## Screening crystals that contain antimony for a chosen longitudinal speed of sound

Aim: find which of 13 crystals that contain antimony reaches a longitudinal speed of sound of 3.79 km/s, give or take 0.10 km/s. Method GFN1-xTB, program tblite, one crystal at a time. The mean atomic mass is already known for every candidate:

| candidate | structure | mean atomic mass (u) |
|---|---|---|
| Al2Ga2SbAs2P | P2 | 62.00 |
| B4SbAsP2 | Cm | 37.73 |
| B5SbAs2P2 | R3m | 38.76 |
| AlGa3SbP3 | R3m | 56.35 |
| AlGa4SbAs4 | R3m | 72.73 |
| Al2Ga5SbAs6 | R3m | 69.56 |
| AlGa6Sb2As5 | Cm | 75.96 |
| Al4SbAsP2 | I-4 | 45.82 |
| Ga3SbAs2P2 | Cm | 67.84 |
| Ga8Sb2As3P3 | Pm | 69.94 |
| Ga4SbAs5 | Cm | 77.53 |
| Al4Ga2SbAs4P | C222 | 58.32 |
| Mo6SbSe8 | R-3 | 88.62 |

Among crystals that contain antimony, a higher mean atomic mass has mostly gone with a lower longitudinal speed of sound in earlier results, so I let the mean atomic mass guide my choice.

I begin with Ga8Sb2As3P3 and get 4.60 km/s. The result is too high. Next is AlGa6Sb2As5, with a mean atomic mass of 75.96 u, which is higher. It gives 4.27 km/s. The linear estimate from the last two results is a mean atomic mass of roughly 84.72 u. The closest remaining candidate is Mo6SbSe8, at 88.62 u. Result: 3.75 km/s. This crystal meets the target of 3.79 km/s, and the search is over.